Goal: a minimum direct gap of 4.578 eV for ZrHf3O8 (P-4m2), within 0.020 eV, by choice of biaxial strain in the (001) plane. The runs are done with MS2 in VASP. The crystal structures were relaxed with PBE before these calculations. The calculations can be set up for the following settings and no others: -2.4, -1.2, 0, +1.2 and +2.4 %.

We start at 0 % and obtain 4.623 eV.

This is too high, and one run does not show which way to go. A second run at +2.4 % gives 4.270 eV.

Since the runs at 0 % and +2.4 % bracket the target, we try +1.2 % in between and get 4.525 eV.

No available setting meets the target of 4.578 eV. It lies between the results for the neighbouring settings 0 % and +1.2 %, but both miss the tolerance. The best of the two is 0 %, which gives 4.623 eV. Linear interpolation places the target near +0.6 %.